## Searching among crystals of three elements for a crystal with a prescribed elastic constant C44

We search 9 crystals of three elements for a crystal with an elastic constant C44 of 15 GPa, accepting deviations up to 3 GPa. Each candidate is calculated separately with PET-OMat-S in UPET 0.3.1.

The starting point is the volume per atom of the candidates, taken from earlier calculations and given in the following table.

```
candidate     structure  volume per atom (Å³)
Au3PS3              R3c                  22.3
BeHg3O4           I-42m                  14.6
TiNb3N4           P-6m2                  10.8
Co4WMo            P-6m2                  12.0
Al3P2N             P3m1                  17.2
CoCuSn2           P-6m2                  18.2
Sc5In2N7          I-4m2                  15.1
TaCoSn     half-Heusler                  17.7
Al2Co2Cu3           R3m                  12.4
```

For crystals of three elements, earlier results indicate that a larger volume per atom mostly comes with a lower elastic constant C44, so the next candidate is picked accordingly.

1. As the first candidate we take Co4WMo. Its elastic constant C44 comes out at 93 GPa.
2. To bring the value down toward the target, a crystal with a larger volume per atom is chosen next: CoCuSn2, at 18.2 Å³, which gives 54 GPa.
3. Since the result lies above the target, we turn to a crystal with a larger volume per atom, namely Au3PS3 at 22.3 Å³. It gives 12 GPa.

The crystal therefore matches the target within the tolerance and is the one the search was looking for.